**Adjusting the biaxial strain in the (001) plane to reach a target volume per atom in Ti3SiO8 (C2/m)**

For Ti3SiO8 (C2/m), the aim was to find the biaxial strain in the (001) plane at which the volume per atom reaches 10.061 Å³, to within 0.010 Å³. The calculations were made with PBE in VASP 6.6.1. Only the settings -0.8, 0, +0.8 and +1.6 % can be run, and no values in between.

The calculation at 0 %, the first of the series, gave 9.990 Å³.

With the result too low, I relied on the fact that stretching a crystal usually gives it more volume. That points towards +0.8 %, which gave 10.060 Å³. At +0.8 % the value of 10.060 Å³ meets the target of 10.061 Å³, and the search was complete after two runs.